### Selecting one of the cadmium-doped crystals by its substitution energy

We search 14 cadmium-doped crystals for a substitution energy of 4.58 eV within 0.20 eV. The substitution energy of each candidate is calculated separately with PET-OMat-S in UPET 0.3.1.

For each candidate, the distance to the site's neighbours has been calculated before. These values are summarised in the table that follows.

| candidate | crystal structure | defect | mean distance to neighbours (Å) |
|---|---|---|---|
| Cu3Ag3Au2 | P4mm | Cd-doped, cell of 32 atoms | 2.8070 |
| MgZnGeSnO6 | R3 | Cd-doped, cell of 40 atoms | 2.1786 |
| AlIn2Sb3 | I-4m2 | Cd-doped, cell of 30 atoms | 2.8550 |
| Ga3InP4 | R3m | Cd-doped, +3% biaxial strain in the (0001) plane, cell of 32 atoms | 2.5421 |
| Li2AuP | P6_3/mmc | Cd-doped, cell of 32 atoms | 2.8880 |
| NbAl3 | I4/mmm | Cd-doped, cell of 36 atoms | 2.8754 |
| ZnSnAs2 | I-42d | Cd-doped, cell of 32 atoms | 2.6460 |
| YSc2N3 | C2/m | Cd-doped, cell of 24 atoms | 2.4531 |
| GaInP2 | P-4m2 | Cd-doped, cell of 32 atoms | 2.5510 |
| Mn3PdTe4 | C2/m | Cd-doped, cell of 32 atoms | 2.9984 |
| AlGa2PN2 | Cm | Cd-doped, cell of 24 atoms | 2.3313 |
| InAlSb2 | R3m | Cd-doped, cell of 28 atoms | 2.8091 |
| Sc2Si2O7 | Fd-3m | Cd-doped, cell of 44 atoms | 2.1653 |
| Al2Ga3InN6 | P3m1 | Cd-doped, cell of 36 atoms | 2.2574 |

We rely on a trend found in earlier results for cadmium-doped crystals. A larger distance to the site's neighbours there mostly comes with a lower substitution energy. This trend informs which candidate to try.

The first candidate is Cd-doped Mn3PdTe4, with a substitution energy of 0.13 eV. Since the value is too low, Cd-doped AlGa2PN2 is taken next for its smaller distance to the site's neighbours of 2.3313 Å. The result is 1.22 eV. Too low a result calls for a smaller distance to the site's neighbours. The candidate Cd-doped Sc2Si2O7, at 2.1653 Å, gives 7.01 eV. The last two results, joined by a straight line, point to a distance to the site's neighbours of about 2.2350 Å. Cd-doped Al2Ga3InN6 is nearest among those left (2.2574 Å) and gives 4.50 eV. The result agrees with the target of 4.58 eV within the tolerance. This crystal is the one looked for.